This search looked among 11 crystals of four elements for one with a formation energy of -2.772 eV/atom, within 0.100 eV/atom. Candidates were calculated one after another using PBE in VASP. Each candidate's mean atomic mass was known beforehand, as listed here.

\begin{tabular}{lrr}
\hline
candidate & structure & mean atomic mass (u) \\
\hline
Na2TiPbO4 & I-4m2 & 45.63 \\
La2YScO6 & R3 & 50.77 \\
Er2Fe6Co6P7 & P-6 & 59.05 \\
NiPtIr3Si5 & P4mm & 97.09 \\
ZnIn2GeO6 & R-3 & 46.36 \\
SrNiSO & Pmmm & 48.59 \\
GaAgTeSe & P4/mmm & 96.04 \\
Co3NiSb3As5 & Pm & 81.28 \\
Si3Ge2SnC2 & Pmm2 & 46.53 \\
HfTaNb2N4 & P2/m & 75.16 \\
Zr2TiSnO8 & I-42m & 39.75 \\
\hline
\end{tabular}

The choice of the next candidate was guided by earlier results for crystals of four elements: in these, a higher mean atomic mass was mostly found together with a higher formation energy.

Er2Fe6Co6P7 was taken as the first candidate. Its formation energy was -0.805 eV/atom. The result was above the target, and the next candidate was chosen with a lower mean atomic mass. This was Na2TiPbO4 (45.63 u), which gave -1.855 eV/atom. Since the value was too high, Zr2TiSnO8 was calculated next, as its mean atomic mass of 39.75 u was lower. The result was -2.809 eV/atom. This crystal satisfied the target within the tolerance, and no further candidates were checked.